What pressure gives NbCoO4 (Cmmm) the lattice parameter b we want?

The aim is to find the pressure that gives NbCoO4 (Cmmm) a lattice parameter b of 6.318 Å, within 0.007 Å. This is worked out with a series of calculations using PBEsol in GPAW 26.7.0. The choice is limited to the settings that can actually be calculated, namely 0, 5, 10 and 15 GPa.

At 5 GPa, the first calculation comes out at 6.360 Å. The value so far is too high. Since pressure usually shortens the lattice parameters, the next setting to try is 10 GPa, which gives 6.317 Å. This is close enough to the target of 6.318 Å, and the search stops. To hit 6.318 Å exactly, interpolation between the runs points to roughly 9.88 GPa.